It is to be found which of 12 crystals that contain selenium reaches a maximum zone-centre phonon frequency without LO shift of 297 cm⁻¹ to within 4 cm⁻¹. For this, LDA calculations in SIESTA 5.4.2 are run on one candidate at a time.

The following table lists the mean nearest-neighbour distance of the candidates, taken from earlier calculations.

```
candidate          mean nearest-neighbour distance (Å)
Zn4Te2SeS (P-42m)                                2.405
NaAuSe (P4/nmm)                                  2.760
Pb3TeSeS (P3m1)                                  3.024
CuSe (P4_2/mmc)                                  2.382
ZrSe2 (CdI2 type)                                2.667
CaPbSe2 (R-3m)                                   2.952
InCuSe2 (I-42d)                                  2.447
Ge3SeS2 (P-3m1)                                  2.698
ZnHg3Se2S2 (Cm)                                  2.459
HfSe2 (CdI2 type)                                2.642
Pb8Se7S (Pmmm)                                   3.012
Au2SeO2 (I4/mmm)                                 2.349
```

In choosing candidates, use is made of earlier results for crystals that contain selenium, in which a lower maximum zone-centre phonon frequency without LO shift was mostly found where the mean nearest-neighbour distance was larger.

A first calculation was made for CaPbSe2, giving 207 cm⁻¹. To bring the result up, a candidate with a smaller mean nearest-neighbour distance is needed. The next calculation is for HfSe2, with a mean nearest-neighbour distance of 2.642 Å, and gives 220 cm⁻¹. Since the result was too low, Au2SeO2 was chosen next for its smaller mean nearest-neighbour distance of 2.349 Å. A value of 402 cm⁻¹ was obtained. A linear estimate from the last two results places the target near a mean nearest-neighbour distance of 2.518 Å. The closest remaining candidate is ZnHg3Se2S2, at 2.459 Å, for which 297 cm⁻¹ was obtained. With this result, the crystal sought is identified, and the search is stopped.